**Share of In replaced by Al as a means of setting the mean nearest-neighbour distance of GaIn2Sb2P (I-4m2)**

The question addressed here is what share of In replaced by Al gives GaIn2Sb2P (I-4m2) a mean nearest-neighbour distance of 2.5647 Å, within 0.0040 Å. It is answered by a sequence of PET-MAD-S 1.6 calculations in UPET. Calculations are available only at the following settings: 0, 25, 50, 75 and 100 %.

The search begins at 75 %, where the result is 2.5490 Å. The result lies below the target. To establish the direction of the trend, a second run is performed at 50 %, with the result 2.5662 Å. This lies within the tolerance around the target of 2.5647 Å, and the search ends after two runs. An interpolation between the calculated points places the exact value of 2.5647 Å at roughly 52.2 %.